Finding the biaxial strain in the (0001) plane that gives Ta5W2C7 (R-3m) a target volume per atom

The question is which biaxial strain in the (0001) plane brings the volume per atom of Ta5W2C7 (R-3m) to 11.09 Å³ within 0.01 Å³. I calculate this with r2SCAN in the unnamed plane-wave code. The available settings are 0, +0.75, +1.5 and +2.25 %, and I have no runs between them.

I start at 0 %, which gives 10.90 Å³.

Because stretching a crystal usually gives it more volume and the current value is too low, the next setting to try is +1.5 %. It gives 11.10 Å³. With this, the search is done. The result is within the tolerance, and it took two runs.